Using LDA in CP2K 2026.2, I looked for the thickness of a film with (0001) faces that brings the density of states near the Fermi level of Sc (hcp) to 2.173 states/eV per atom, to within 0.030 states/eV per atom. I should say that runs are possible at 5.1, 10.2, 15.3 and 20.3 Å and at nothing in between.

The first setting tried was 10.2 Å, and it gave 2.561 states/eV per atom.

That is too high, and from one run alone it isn't clear which way to go, so the second run was at 5.1 Å. It gave 2.765 states/eV per atom.

Since the last step took the result further from the target, the next run was at 15.3 Å, in the opposite direction. It gave 2.310 states/eV per atom.

The result moved towards the target but didn't reach it, so I went on to 20.3 Å, which gave 2.182 states/eV per atom.

This result is close enough to 2.173 states/eV per atom, so no further runs are needed. The search took four runs in total.